The target is a density of states near the Fermi level of 0.39 states/eV per atom for ReWSeS3 (single layer). A deviation of up to 0.01 states/eV per atom is acceptable. We change the strain along a shortest lattice vector under uniaxial stress and calculate with PBEsol in GPAW 26.7.0. Keep in mind that only a few settings are available. They are -2, -1, 0, +1 and +2 %.

First we try 0 %. We obtain 0.44 states/eV per atom. We are too high. A single run cannot show the right direction. The second run, at +1 %, gives 0.48 states/eV per atom. A linear estimate from the last two runs points to about -1.3 %. We cannot use that exact value. The closest setting is -1 %, and it gives 0.42 states/eV per atom. From the last two runs, a linear estimate gives about -2.0 %. The nearest available setting is -2 %. It yields 0.39 states/eV per atom. The result is close enough to the target of 0.39 states/eV per atom. We can stop the search now.

Let us gather all the runs in one place. The table below shows them in the order they were made.

| strain (%) | DOS within 0.2 eV of the Fermi level (states/eV per atom) |
|---|---|
| 0 | 0.44 |
| 1 | 0.48 |
| -1 | 0.42 |
| -2 | 0.39 |